Calculations with PET-MAD-S 1.6, performed in UPET, are used to determine the pressure at which the lattice parameter c of MgZr2Hf (Pmm2) equals 5.329 Å to within 0.010 Å. Within this study, a crystal can be evaluated at 0, 2, 4, 6 and 8 GPa only.

The first run, at 0 GPa, gives 5.498 Å. The result up to this point is too high. Given that pressure usually shortens the lattice parameters, the setting 2 GPa is examined next. It gives 5.432 Å. A linear estimate from the last two runs places the target near 5.1 GPa. The closest setting available is 6 GPa, which yields 5.332 Å. This is within the tolerance around the target, and no further runs are needed. The search required three runs in total.